## Ba3SrTa2O9 (P-3m1): finding the right biaxial strain in the (11-20) plane for a target volume per atom

This search looks for the biaxial strain in the (11-20) plane that brings the volume per atom of Ba3SrTa2O9 (P-3m1) to 15.9 Å³ (tolerance 0.1 Å³). Calculations use PBEsol in VASP. The available settings are limited to -2, -1, 0, +1 and +2 %, and the answer must be sought among these.

We started at 0 % and got 15.4 Å³. The value so far is too low. Since stretching a crystal usually gives it more volume, the next run uses +1 %, which gives 15.6 Å³. Drawing a straight line through the last two points puts the target near +2.5 %. So next is +2 %: 15.9 Å³. That is within the tolerance, so the search stops here after three runs.